**Finding a crystal with a chosen bulk modulus among crystals that contain tungsten**

The task is to find a crystal among 11 crystals that contain tungsten whose bulk modulus is 112.49 GPa. A deviation of 3.00 GPa is allowed. We calculate one candidate after another with PET-MAD-S 1.6+D3(BJ) in UPET. We start from known values. The table shows the volume per atom of each candidate, taken from earlier calculations.

| candidate | structure | volume per atom (Å³) |
|---|---|---|
| W2TeSe3 | C2/m | 21.931 |
| W2MoSe2S4 | Cm | 18.730 |
| W2Mo2Te5S3 | Pm | 23.055 |
| Cs2NbW2SbO12 | C2/m | 15.324 |
| W3MoO8 | Imm2 | 11.741 |
| WMoTeS3 | Cm | 19.670 |
| WMoTeSe3 | Pmc2_1 | 21.918 |
| W2TeSe3 | Imm2 | 22.026 |
| AlInAg2W4O16 | P2 | 11.943 |
| WMoO4 | Cm | 11.553 |
| WMo3Se2S6 | Pmm2 | 18.513 |

Among crystals that contain tungsten, a larger volume per atom mostly goes with a lower bulk modulus. This is known from earlier results. It guides the choice of candidates. The first candidate is W2Mo2Te5S3. Its bulk modulus comes out as 35.40 GPa. We are below the target. Next is AlInAg2W4O16, with a smaller volume per atom of 11.943 Å³. Its result is 110.81 GPa. This crystal meets the tolerance. The search ends after two runs.